We seek, among 8 crystals that contain bromine, a crystal whose band gap is 0.93 eV, to within 0.04 eV. Candidates are calculated one after another with PBE+D3(BJ) in GPAW 26.7.0. For each candidate, the formation energy is already known from previous calculations. The table below shows these values.

```
candidate,structure,formation energy (eV/atom)
ZrHfAs2Br2,P2/m,-0.9218
In2SbBr,P-6m2,-0.1382
MgCdBr2Cl2,Cm,-1.5033
NbBiBr,P3m1,-0.3342
HfTiAs2Br2,Pm,-0.8821
MoAsBr,R3m,-0.2614
Cs2InAgBr2Cl4,I4/mmm,-1.4780
Be2BiBr,P3m1,0.2369
```

Among crystals that contain bromine, a higher formation energy has in earlier results mostly gone together with a smaller band gap. The search draws on this tendency.

Starting with Be2BiBr, we obtain 0.00 eV.

This is too low, so a crystal with a lower formation energy comes next. It is MoAsBr, with a formation energy of -0.2614 eV/atom, and it gives 0.41 eV.

By a linear estimate from the last two results, the target corresponds to a formation energy near -0.8934 eV/atom. The closest remaining candidate is HfTiAs2Br2 (-0.8821 eV/atom), which yields 0.94 eV.

This lies within the tolerance. This crystal is the one that was sought.